We search 13 crystals that contain oxygen for an elastic constant C11 of 495 GPa, within 10 GPa. Each candidate is calculated in turn with PBEsol in VASP.

The formation energy of each candidate is known from earlier calculations:

| candidate | formation energy (eV/atom) |
|---|---|
| Zn2AgBO4 (I-42m) | −1.5272 |
| Mg3Pb2As2O2 (I4/mmm) | −0.9796 |
| MgZnCd2O4 (P-4m2) | −1.5333 |
| ZrHfO4 (I4_1/a) | −3.5920 |
| K3NaS2O8 (P-3m1) | −1.9705 |
| LaNbGe2O8 (I-4m2) | −2.3346 |
| Ca2ZrTiO6 (P4/mmm) | −3.2009 |
| ZnSiO3 (R-3) | −2.2797 |
| SnSO (P2_13) | −0.8890 |
| NaInO (P4/mmm) | −0.9559 |
| Ba3ZrPb2O9 (P-3m1) | −2.3277 |
| Gd2O3 (P-4m2) | −3.3698 |
| ScInBi2O6 (R-3) | −1.9275 |

Earlier results for crystals that contain oxygen show that those with a higher formation energy mostly have a lower elastic constant C11. This guides the choice.

1. The first candidate is Zn2AgBO4. Its elastic constant C11 comes out at 234 GPa.
2. The result falls short of the target. We move to Gd2O3, with a lower formation energy of −3.3698 eV/atom, and get 189 GPa.
3. Gd2O3 did not follow the expected trend. Its result moved away from the target, so the formation energy does not explain everything. The search continues. To bring the value up, a crystal with a lower formation energy is chosen. This is ZrHfO4 (−3.5920 eV/atom), which gives 488 GPa.

This crystal is the one that was looked for.